Which of 13 crystals that contain titanium has a formation energy of -3.276 eV/atom, to within 0.100 eV/atom? We calculate the formation energy with PBEsol in GPAW, one candidate at a time. Earlier calculations give the following values of mean nearest-neighbour distance for the candidates.

| candidate | structure | mean nearest-neighbour distance (Å) |
|---|---|---|
| Ti4Si3Ge | Pmmm | 2.6172 |
| Ti3Ta2Si | P6_3/mmc | 2.6479 |
| TiTaW2Mo4 | R-3m | 2.7114 |
| Ti2W2Si3Ge | Pmm2 | 2.6046 |
| Ti4Ni4Si3Ge | Pm | 2.3872 |
| Ba3ZrTi2O9 | P4/mmm | 2.1627 |
| Ti2Mo2Si3Ge | Pm | 2.5658 |
| Ti2AlPt | P4/mmm | 2.7292 |
| TiAlCu | I4mm | 2.5901 |
| Ti2Al4W3 | C222 | 2.6598 |
| Ti3Ga2Pt3B | Amm2 | 2.4333 |
| TiCuPtMo9 | P4mm | 2.7020 |
| Ba2TiSnO6 | Fm-3m | 2.1644 |

Earlier results for crystals that contain titanium show that those with a larger mean nearest-neighbour distance mostly have a higher formation energy. This guides the choice of the next candidate. We calculate Ti4Si3Ge first and obtain -0.586 eV/atom. To bring the value down, we pick Ba3ZrTi2O9, whose mean nearest-neighbour distance of 2.1627 Å is smaller. This yields -3.236 eV/atom. That matches -3.276 eV/atom within the tolerance, so this crystal is the one sought, found after two runs.